This search goes through 8 crystals of space group P-42_1m that contain oxygen to find one with a minimum optical phonon frequency of 86.7 cm⁻¹ within 2.0 cm⁻¹. Candidates are calculated one by one using PET-OMat-S in UPET. Here are the bulk moduli of the candidates, all from earlier calculations.

```
candidate  bulk modulus (GPa)
RuWO4                  234.47
TaNbO4                 229.80
TaVO4                  209.15
HfTaO4                 226.67
NbVO4                  193.75
Ta2VO6                 175.73
HfVO4                  214.10
TiTaO4                 205.45
```

For crystals of space group P-42_1m that contain oxygen, earlier results suggest that the bulk modulus and the minimum optical phonon frequency rise together: a higher bulk modulus mostly means a higher minimum optical phonon frequency. The choice of candidate follows this rule.

1. The first candidate is TiTaO4, and its minimum optical phonon frequency comes out as 111.7 cm⁻¹.
2. The value is above the target, so we go to a lower bulk modulus. NbVO4, with 193.75 GPa, gives 85.9 cm⁻¹.

This is the crystal we were looking for, so the search stops here.